## Finding the pressure at which TiO2 (I4_1/amd) reaches a given lattice parameter a

This search looked for the pressure that brought the lattice parameter a of TiO2 (I4_1/amd) to 3.754 Å, with a tolerance of 0.001 Å, using PET-OMAD-S in UPET. The workflow allowed runs at 0, 2, 4 and 6 GPa and at no other settings.

At 6 GPa, the first run gave 3.749 Å.

At this point the result was too low. It is known that pressure usually shortens the lattice parameters. The search therefore moved to 2 GPa, which gave 3.759 Å.

From the last two runs, a linear estimate placed the target near 4.0 GPa. The nearest available setting, 4 GPa, gave 3.754 Å.

The result lay close enough to the target of 3.754 Å, so the search stopped here.